## Setting the minimum direct gap of CsLiSnN2 (P-4m2) by variation of biaxial strain in the (001) plane

The biaxial strain in the (001) plane giving a minimum direct gap of 0.842 eV ± 0.005 eV for CsLiSnN2 (P-4m2) is sought. Runs are made with WC in Elk. Geometries: relaxed earlier with PBEsol. Runs are possible only at the following settings: -0.5, 0, +0.5 and +1 %.

The search begins at 0 %, which gives 0.804 eV. Below target. To learn the direction, +0.5 % is tried next: 0.769 eV. A straight line through the last two runs reaches the target at about -0.54 %. The nearest available setting, -0.5 %, gives 0.839 eV. The target of 0.842 eV is met at -0.5 % (0.839 eV). Total: three runs.